Calculations with PET-OMAD-S in UPET determine which strain along [111] under uniaxial stress brings the uniaxial stress of HfW2 (cubic Laves) to 2.247 GPa, within 0.200 GPa. Runs are possible only at the following settings: -1, -0.5, +0.5 and +1 %.

The first run, at −1 %, gives −2.373 GPa. −0.5 % is chosen next because the value so far is too low and more stretching needs more tensile stress. It gives −1.199 GPa. A straight line through the two latest results gives about +0.97 %. The nearest setting that can be used is +1 %. It gives 2.292 GPa. That lies within the tolerance, so no further run is needed. Total: three runs.